The question here is at which biaxial strain in the (100) plane the mean nearest-neighbour distance of BaBiO3 (C2/m) reaches 2.3153 Å, within 0.0020 Å, and we answer it with PBE+D3(BJ) calculations in CP2K. Keep in mind, though, that runs are possible at 0, +1, +2 and +3 % and nowhere in between.

Our opening run at +2 % yields 2.3122 Å.

The value so far is too low, and since stretching a crystal usually moves its atoms apart, the next setting to try is +3 %, which gives 2.3198 Å.

The target of 2.3153 Å lies between the results for the neighbouring settings +2 % and +3 %, and since there is nothing available between them and neither result is within the tolerance, no setting meets the target. The closest is +2 %, with 2.3122 Å. A straight line between the two would hit the target at about +2.4 %.